**Which share of Ga replaced by Al gives the target maximum zone-centre vibration frequency in GaCuS2 (R-3m)**

Which share of Ga replaced by Al gives GaCuS2 (R-3m) a maximum zone-centre vibration frequency of 441.0 cm⁻¹, within 2.0 cm⁻¹? This is found by calculation, with r2SCAN in the unnamed plane-wave code. Calculations are limited to 0, 33.3, 66.7 and 100 %.

Starting at 0 %, the value comes out at 430.7 cm⁻¹. The first run used the setting at one end of the range, and its value was too low. Only settings on one side remain, so 33.3 % is next. It gives 441.8 cm⁻¹. This lies close enough to the target of 441.0 cm⁻¹, and the search stops after two runs.